This page tracks a search for the strain along [0001] under uniaxial stress that brings the band gap of GaInO3 (R3c) to 1.534 eV within 0.009 eV, with each run done in Quantum ESPRESSO at the PBEsol level. Because runs can only be done at 0, +1.5, +3 and +4.5 %, the question has to be settled at one of these settings.

At +1.5 %, the first calculation yields 1.673 eV.

That is above the target. To see which way the value moves, we also ran at 0 % and obtained 1.718 eV.

That was the wrong direction. Going back to the other side, at +3 %, gives 1.609 eV.

From a straight line through the previous two points, the target should lie at roughly +5.1 %. Running at the nearest setting, +4.5 %, gives 1.532 eV.

The result is within the tolerance, which completes the search after four runs.